This entry records a search for the biaxial strain in the (0001) plane at which MgTe (wurtzite) attains a volume per atom of 33.90 Å³ to within 0.10 Å³, using PBE in GPAW. Calculations for this entry are available only at -2.4, -1.2, 0, +1.2 and +2.4 %.

The first run, at +1.2 %, gives 34.85 Å³.

The value so far is too high, and since stretching a crystal usually gives it more volume, the next setting to try is 0 %, which gives 34.38 Å³.

A straight line through the last two runs reaches the target at about -1.2 %. The nearest available setting is -1.2 %, which gives 33.89 Å³.

This result lies within the tolerance, and the search ends.